Which pressure gives Si2N2O (Cmc2_1) the wanted lattice parameter c

At which pressure does the lattice parameter c of Si2N2O (Cmc2_1) reach 4.6851 Å, within 0.0090 Å? We answer this with PBE+D3 calculations in CP2K 2026.2. Runs are only possible at the settings 0, 5, 10 and 15 GPa.

Starting at 0 GPa, the result is 4.8721 Å. Pressure usually shortens the lattice parameters. With the value so far too high, the search continues at 5 GPa, which yields 4.8068 Å.

The last two runs, joined by a straight line, point to about 14.3 GPa. The closest setting we can use is 15 GPa, giving 4.6884 Å. That is close enough to the target of 4.6851 Å, and no further runs are needed.

For reference, the runs described above are listed here in order of execution.

| pressure (GPa) | c (Å) |
|---|---|
| 0 | 4.8721 |
| 5 | 4.8068 |
| 15 | 4.6884 |